Sought: which of 15 crystals of the Cu3Au type has a density of 6.23 g/cm³, within 0.50 g/cm³. The density is calculated with MACE-MPA-0 in MACE 0.3.16, one candidate at a time. Known in advance for all candidates is the mean atomic mass, given in the following table.

| candidate | mean atomic mass (u) |
|---|---|
| HgSb3 | 141.5 |
| AgP3 | 50.2 |
| Ta3Ni | 150.4 |
| NaPb3 | 161.1 |
| VRu3 | 88.5 |
| AgPt3 | 173.3 |
| CoW3 | 152.6 |
| ScZr3 | 79.7 |
| TaIr3 | 189.4 |
| Zr3Al | 75.2 |
| Pd3Rh | 105.5 |
| AlIr3 | 150.9 |
| Al3Ni | 34.9 |
| Ru3Mo | 99.8 |
| Ru3Sb | 106.2 |

Among crystals of the Cu3Au type, a higher mean atomic mass has mostly gone with a higher density in earlier results. The choice is guided by this.

The first candidate is Ru3Mo, with a density of 11.45 g/cm³.

The result is too high, so a crystal with a lower mean atomic mass is taken next: AgP3, with 50.2 u. It gives 5.16 g/cm³.

The last two results, joined by a straight line, point to a mean atomic mass of about 58.6 u. Nearest among those left is Zr3Al (75.2 u), which gives 5.95 g/cm³.

With this, a crystal matching the target of 6.23 g/cm³ is identified. The search ends here.